Tuning the density of ZrSiO4 (I4_1/a) by biaxial strain in the (001) plane

This search seeks the biaxial strain in the (001) plane for which ZrSiO4 (I4_1/a) has a density of 5.065 g/cm³, with a tolerance of 0.006 g/cm³. Each run is a SevenNet-0+D3(BJ) calculation performed in SevenNet. Calculations are available only at the following settings: -1, -0.5, 0, +0.5 and +1 %.

A first calculation is made at 0 % and returns 5.091 g/cm³. The result up to this point is too high. Given that stretching a crystal usually lowers its density, the setting +0.5 % is examined next. It gives 5.062 g/cm³. The result lies within the tolerance, so the search is concluded. Exactly 5.065 g/cm³ would, by interpolation between the runs, correspond to a setting of about +0.448 %.